Search for a specified surface energy among films that contain indium

The task is to identify which of 10 films that contain indium has a surface energy of 0.9 J/m², within 0.1 J/m². The surface energy is calculated for one candidate at a time with PET-OMat-S in UPET.

Earlier calculations provide the mean nearest-neighbour distance for each candidate. These values are given in the following table.

| candidate | crystal structure | film | mean nearest-neighbour distance (Å) |
|---|---|---|---|
| Ga2In3As3P2(11-20) | R3m | 4.1 Å | 2.46 |
| GaInAsP(010) | Cm | 10.3 Å | 2.45 |
| Ga3In2As5(100) | C2 | 13.9 Å | 2.55 |
| MgIn3(100) | I4/mmm | 11.5 Å | 3.25 |
| Al2InN3(10-10) | P-3m1 | 13.1 Å | 1.98 |
| Sc2Al3InN6(10-10) | P31m | 9.8 Å | 1.92 |
| AlGaIn2P4(11-20) | P3m1 | 8.1 Å | 2.42 |
| YSc2InN4(100) | I-4m2 | 11.6 Å | 2.24 |
| In2AsP(11-20) | P3m1 | 4.3 Å | 2.55 |
| InNi(110) | CsCl type | 11.0 Å | 2.69 |

Previous results for films that contain indium suggest that a larger mean nearest-neighbour distance is mostly accompanied by a lower surface energy. The next candidate is chosen on this basis.

1. The search begins with MgIn3(100). Its surface energy is calculated as 0.4 J/m².
2. To raise the result, the next crystal has a smaller mean nearest-neighbour distance: InNi(110), at 2.69 Å. Its calculation gives 0.9 J/m².

This crystal meets the target of 0.9 J/m² within the tolerance and is the one sought.